**Finding a wanted shear modulus among crystals of space group Cmmm**

Which of 12 crystals of space group Cmmm has a shear modulus of 184.5 GPa, within 5.0 GPa? To answer this, the shear modulus is computed with MACE-MPA-0, using MACE, for one candidate at a time. The table below lists the volume per atom of each candidate, taken from earlier calculations.

```
candidate     volume per atom (Å³)
Si3GeO8                       8.49
Zr2TiSiO8                    11.24
Cu5Pt                        12.70
Mn3Cd2Re3Ge4                 17.69
W2SeO9                       14.73
TaAlCo                       14.27
Zr3HfC2N2                    12.42
HfTa3O8                      10.55
CaZn4Cu                      17.27
CoNiCu2                      11.48
Zr3GeO8                      12.41
TiTa5C6                      11.00
```

Earlier results for crystals of space group Cmmm indicate that the volume per atom and the shear modulus mostly move in opposite directions. Candidates with a larger volume per atom are therefore expected to have a lower shear modulus.

1. Starting with Cu5Pt, the search obtains a shear modulus of 53.3 GPa.
2. The value falls short of the target. The next choice is Si3GeO8, which has a smaller volume per atom of 8.49 Å³, and the calculation gives 182.6 GPa.

This crystal meets the target of 184.5 GPa within the tolerance, and the search ends after two runs.